I sought the thickness of a film with (11-20) faces at which the mean nearest-neighbour distance of AlInO3 (R3m) comes to 1.892 Å with a tolerance of 0.001 Å, running PBEsol calculations in VASP at several settings. The available data are limited to the settings 4.9, 6.5, 8.1 and 9.7 Å.

At 9.7 Å, the starting point, the result is 1.897 Å.
I began at one end of the range of settings, and the result there was too high. All remaining candidates lie on the opposite side, so the second run uses 6.5 Å. It gives 1.878 Å.
The results at 6.5 Å and 9.7 Å fall on either side of the target. A run at 8.1 Å, between them, gives 1.892 Å.
This meets the target of 1.892 Å within the tolerance, which concludes the search.